The task was to find, by calculation with SevenNet-0 in SevenNet, the biaxial strain in the (001) plane at which Fe3Ni (C2/m) has a volume per atom of 11.678 Å³ within 0.010 Å³. I should say that runs are possible at -1.6, -0.8, 0, +0.8 and +1.6 % and at nothing in between.

At 0 %, the first calculation gave 11.633 Å³. The value so far is too low. Since stretching a crystal usually gives it more volume, the next setting belongs on the side that corrects this, so I tried +0.8 %, which gives 11.675 Å³. This result is close enough to 11.678 Å³, so no further runs are needed. The search took two runs in total.